### Finding a crystal with a wanted elastic constant C12 among crystals that contain gallium

The question here is which of 14 crystals that contain gallium has an elastic constant C12 of 29 GPa, within 5 GPa. We calculate the elastic constant C12 one candidate at a time, with MACE-MPA-0 in MACE 0.3.16. The table below lists the formation energy of each candidate, taken from earlier calculations.

| candidate | structure | formation energy (eV/atom) |
|---|---|---|
| GaAg2BiO4 | P-3m1 | −1.01 |
| AlGa2SbP4 | P-4m2 | −0.25 |
| GaCuC2O6 | R-3 | −1.39 |
| GaInBi2Se6 | P-6m2 | −0.37 |
| GaB3As4 | P3m1 | 0.07 |
| MnGaFePt | F-43m | −0.30 |
| Al6GaBAs8 | P3m1 | −0.31 |
| Ga5Sb4As | I-4 | −0.19 |
| Ga2BSbAs2 | I-4m2 | 0.02 |
| GaCu2BS4 | I-42m | −0.43 |
| Ga2InBiO6 | P-3m1 | −1.73 |
| Ga4SbAs3 | P-43m | −0.28 |
| BaHfGa2O6 | P4/mmm | −2.32 |
| AlGa5SbAs5 | P3m1 | −0.32 |

Previous results for crystals that contain gallium show elastic constant C12 mostly decreasing as formation energy increases, so the candidates are chosen with that in mind.

We start with GaAg2BiO4, which gives 77 GPa. The result is above the target. Next is Ga5Sb4As, whose formation energy is higher at −0.19 eV/atom, and it comes out at 31 GPa. That matches 29 GPa within the tolerance, so this crystal is the one, found after two runs.